Finding the pressure at which Ti3Ta2Nb2N7 (R3m) reaches a wanted mean nearest-neighbour distance

We look for the pressure at which Ti3Ta2Nb2N7 (R3m) has a mean nearest-neighbour distance of 2.123 Å (to within 0.001 Å), using PET-OMAD-S in UPET. Runs can be performed at 0, 3, 6 and 12 GPa, but not at any intermediate setting.

The first calculation, at 0 GPa, yields 2.136 Å. The value we have is too high, and pressure usually brings the atoms closer together. This places the next run at 3 GPa, which returns 2.129 Å. By a linear estimate the target lies near 5.6 GPa. The nearest setting we can use is 6 GPa, which gives 2.122 Å. This matches the target of 2.123 Å within the tolerance, so the search ends.